The question here concerns LiAuO (I4/mmm): what share of Li replaced by Pb brings its lattice parameter c to 4.2639 Å, give or take 0.0300 Å? Calculations with RPBE, carried out in SIESTA, provide the answer. Runs can be made at 0, 8.33, 12.5 and 25 %, but not at values in between or beyond these.

A first calculation at 8.33 % returns 4.1809 Å. So far the value is below the target. To learn which way to go, we make a second run at 0 %, and it returns 4.0096 Å. A straight line through the last two runs reaches the target at about 12.4 %. The nearest available setting is 12.5 %, and there the result is 4.2599 Å. This meets the target of 4.2639 Å within the tolerance, and so the search is finished.

The runs described above are gathered in the table that follows, arranged in the order in which they were performed.

\begin{tabular}{lr}
\hline
share replaced (\%) & c (Å) \\
\hline
8.33 & 4.1809 \\
0 & 4.0096 \\
12.5 & 4.2599 \\
\hline
\end{tabular}